Calculations with PBEsol in VASP are used to find the strain along [001] under uniaxial stress for which FePt3 (P4/mmm) attains a uniaxial stress of 3.5 GPa, to within 0.3 GPa. The settings considered here are restricted to -1.6, -0.8, +0.8 and +1.6 %.

An initial run is made at -0.8 % and results in -1.6 GPa. It is known that more stretching needs more tensile stress. With the current value too low, the calculation was therefore repeated at +1.6 %, which yielded 3.3 GPa. The result is therefore sufficiently close to the target of 3.5 GPa, and no further runs were needed.